Question: at which pressure does the lattice parameter c of PdIr3SiGe (Pmma) reach 8.11 Å, within 0.01 Å? Calculations with PBE in VASP are used to answer it. The available settings are restricted to 0, 3, 6, 9 and 12 GPa.

Starting point: 0 GPa, with a result of 8.17 Å.
With the result too high, the search turns to the side indicated by physics: pressure usually shortens the lattice parameters. Accordingly, 3 GPa is run next and returns 8.11 Å.
The value is within the tolerance. The search ends.